The question is at what biaxial strain in the (001) plane the maximum zone-centre phonon frequency without LO shift of Si2Ge (Imm2) equals 520 cm⁻¹, give or take 1 cm⁻¹. Each run is a Tersoff calculation in LAMMPS 22 Jul 2025. The choice is limited to -0.8, 0, +0.8 and +1.6 %. Settings in between can't be run.

The first run, at +1.6 %, gives 501 cm⁻¹. We started at the end of the range, and the result came out too low. That leaves settings on one side only. Next is +0.8 %, which gives 508 cm⁻¹. The last two runs, joined by a straight line, point to about -0.57 %. So the next run is at -0.8 %, the nearest setting available, and it gives 520 cm⁻¹. Good enough. The search is finished.